Which of 11 crystals of space group P4/mmm has a longitudinal speed of sound of 8.924 km/s, within 0.200 km/s? Each candidate is calculated in turn. The calculations use PBE in GPAW.

Earlier calculations give the volume per atom of each candidate. The table lists them.

| candidate | volume per atom (Å³) |
|---|---|
| KNaH2 | 18.756 |
| LaSn2Pb | 28.810 |
| YScN2 | 13.158 |
| KLaHf2O6 | 14.194 |
| VMoC2 | 9.783 |
| Mg4SiGe | 21.730 |
| NiCu | 11.386 |
| Sr2SeS | 29.591 |
| Na2ClF | 18.715 |
| HfTiC2 | 11.530 |
| CoCu | 11.557 |

Among crystals of space group P4/mmm, a larger volume per atom mostly goes with a lower longitudinal speed of sound. Earlier results show this. The choice of candidate follows from it. A first calculation for YScN2 gives 8.327 km/s. Too low. The next pick is NiCu, whose volume per atom is smaller, at 11.386 Å³. The result is 5.335 km/s. With NiCu, the result drifted away from the target. So the volume per atom is only a rough guide. The search goes on. To raise the result, the next candidate needed a smaller volume per atom. VMoC2, with 9.783 Å³, gave 8.927 km/s. The target is met by VMoC2, with 8.927 km/s. In all, three runs were made.